Finding the share of S replaced by Te that gives GaIn3Se3S (P3m1) the wanted volume per atom

At which share of S replaced by Te does the volume per atom of GaIn3Se3S (P3m1) reach 28.7 Å³, within 0.1 Å³? We answer this with calculations using PBE+D3(BJ) in VASP. Only the settings 0, 33.3, 66.7 and 100 % can be used for the runs, so we have to pick from this list.

We start at 33.3 % and get 28.1 Å³. We are below the target, and one run is not enough to know the direction. So the next run is at 0 %, and it gives 27.2 Å³. If we draw a straight line through the last two results, it hits the target at about 55 %. We run the nearest available setting, 66.7 %, and get 28.8 Å³. This falls within the tolerance, so the search is finished.